Which pressure gives Ge2Se6C (C222) the wanted density

The aim is the pressure at which the density of Ge2Se6C (C222) comes to 4.090 g/cm³, within 0.020 g/cm³. The runs use PBE in GPAW 26.7.0. Calculations are available only at 0, 1.5, 3 and 4.5 GPa.

Run one, at 0 GPa: 3.764 g/cm³. The value so far is too low. Since pressure raises the density, the next run uses 3 GPa, which gives 4.092 g/cm³. This is within the tolerance, so the search ends. An interpolation between runs puts the setting for exactly 4.090 g/cm³ near 2.98 GPa.